At which shear strain between [11-20] and [1-100] does the minimum direct gap of CdTe (wurtzite) reach 1.893 eV, within 0.005 eV? Calculations with TASK in GPAW answer this. All structures had first been relaxed with HSE06. Runs could be performed at 0, +1.5, +3 and +4.5 % and at no other settings.

At 0 %, the first run yields 1.956 eV.

With the first run placed at the extreme end of the range and its result too high, the search could only move in one direction. +1.5 % was therefore tried next, giving 1.925 eV.

By a linear estimate from the last two runs, the target lies at about +3.0 %. At +3 %, the nearest setting available, the value is 1.892 eV.

Since this is within the tolerance of the target value, the search was complete after three runs.